We want to find, among 14 point defects in crystals that contain chlorine, one with a change in volume per atom of 1.738 %, give or take 0.200 %. I calculate the change in volume per atom with r2SCAN+rVV10 in the unnamed code for one candidate after the other.

We already have the distance to the site's neighbours of each candidate from earlier calculations. I have listed them here:

```
candidate	crystal structure	defect	mean distance to neighbours (Å)
Cs2SnCl6	Fm-3m	Sc-doped, cell of 36 atoms	2.481
K2PdCl4	P4/mmm	Na-doped, cell of 28 atoms	3.058
SrCl2	fluorite	Na-doped, cell of 48 atoms	3.012
NiIClO8	R3	N-doped, cell of 33 atoms	1.493
Sn2AsPCl2	Pm	25% S	2.560
InCl	Cmcm	25% Cd	2.959
La5Pb3Cl	P6_3/mcm	Si-doped, cell of 36 atoms	3.583
Hg3Bi2S2Cl8	C2/m	25% Pb	2.831
K2BrClO6	R3m	I-doped, cell of 40 atoms	1.814
CrCl3	R-3	Mn-doped, cell of 32 atoms	2.379
Rb3Cr2Cl9	P6_3/mmc	Re-doped, cell of 28 atoms	2.392
Cu3TeS3Cl	Cm	Se-doped, +0.5% biaxial strain in the (11-20) plane, cell of 32 atoms	2.361
LiCl	Immm	Zn-doped, +1.5% biaxial strain in the (110) plane, cell of 54 atoms	2.689
CuHClF	R3m	Pb-doped, −1% biaxial strain in the (0001) plane, cell of 32 atoms	2.604
```

Earlier results for point defects in crystals that contain chlorine show that those with a larger distance to the site's neighbours mostly have a smaller change in volume per atom, so I used that to guide the choice. First came Sn2AsPCl2 with 25% S. Its change in volume per atom came out at 0.484 %. That is too low, so the next candidate has a smaller distance to the site's neighbours: Se-doped Cu3TeS3Cl, with 2.361 Å. It gave 0.117 %. The result for Se-doped Cu3TeS3Cl did not follow the rule of thumb and moved away from the target. The distance to the site's neighbours is clearly not the only thing that matters, so I kept going. Since the result is below the target, I moved to a smaller distance to the site's neighbours and took I-doped K2BrClO6 (1.814 Å), which gave 1.742 %. Since that is close enough to 1.738 %, this crystal is the one the search was meant to find, and the search ends after three runs.